For SiSnC2 (R3m), we look for the share of Si replaced by Ge giving a Young's modulus of 260.1 GPa, accepting results within 1.0 GPa. The calculations use PBE in the unnamed code. Only the settings 0, 33.3, 66.7 and 100 % are available for runs in this workflow.

At 33.3 %, the initial run yields 267.4 GPa. Since the value is too high and one run gives no sense of direction, 66.7 % is tried next. The result is 259.5 GPa. That is within the tolerance of the target value, and no further runs are needed.